We want to know the biaxial strain in the (0001) plane for which the volume per atom of GaIn3As4 (R3m) comes to 28.947 Å³ within 0.050 Å³. Calculations with MACE-MPA-0, carried out in MACE, will tell us. Only -0.8, 0, +0.8 and +1.6 % are available as settings for the runs, and any answer must be chosen from among them.

Our first run is at +0.8 %, and it comes out at 28.627 Å³. Our current result is too low, and we know that stretching a crystal usually gives it more volume. This tells us which side of the range to search, and the next run, with +1.6 %, gives 28.938 Å³. This meets the target of 28.947 Å³ within the tolerance, and the search is complete.